A search among crystals of space group P3m1 for a prescribed maximum zone-centre phonon frequency without LO shift

For 12 crystals of space group P3m1, the maximum zone-centre phonon frequency without LO shift is computed candidate by candidate with PET-OMat-S in UPET until one reaches 630.1 cm⁻¹ within 20.0 cm⁻¹.

For each candidate, the bulk modulus is available from earlier calculations and is given in the table below.

```
candidate	bulk modulus (GPa)
Hg4Se3S	42.76
Co2NiSiGe	184.19
Al2GaSb3	48.38
HgCdTe2	31.42
Zn5CuTe6	43.43
Ti2Nb3CrN6	254.79
Ta2Mo4CN5	330.61
Mn3Co2PtSb3	114.31
HfMoCN	286.64
CoNiSn	147.17
MgCuTe2	39.92
HfTi2W3N6	309.51
```

Among crystals of space group P3m1, previous calculations indicate that those with a higher bulk modulus mostly have a higher maximum zone-centre phonon frequency without LO shift, which is used to select the next candidate. Starting with CoNiSn, the maximum zone-centre phonon frequency without LO shift is 249.8 cm⁻¹. The last value lies below the target. Moving to a higher bulk modulus, Ta2Mo4CN5 (330.61 GPa) is calculated, and 640.3 cm⁻¹ is obtained. This is the crystal that was sought, and the search ends.